The aim is to find, by calculation with PBEsol in SIESTA, the share of Sb replaced by As for which the lattice parameter b of AlGaIn2Sb4 (Cm) equals 4.427 Å within 0.020 Å. Calculations are available at 0, 25, 50, 75 and 100 % and at no other settings.

We begin at 75 %, where the calculation yields 4.248 Å. Too low as it stands, the result leaves open which direction to take, so a second calculation follows at 25 %. It yields 4.416 Å. The target of 4.427 Å is thereby met within the tolerance, after two runs in all.